Looking for the strain along [11-20] under uniaxial stress that puts the volume per atom of CdS (wurtzite) at 24.989 Å³ to within 0.008 Å³, using PBEsol calculations in VASP 6.6.1. The available settings are limited to 0, +1, +2 and +3 %, and the answer must be sought among these.

We started at +1 % and got 24.881 Å³. With the value too low and knowing that stretching a crystal usually gives it more volume, we step over to +3 %. That run gives 24.987 Å³. +3 % does it, with 24.987 Å³. That is two runs in total.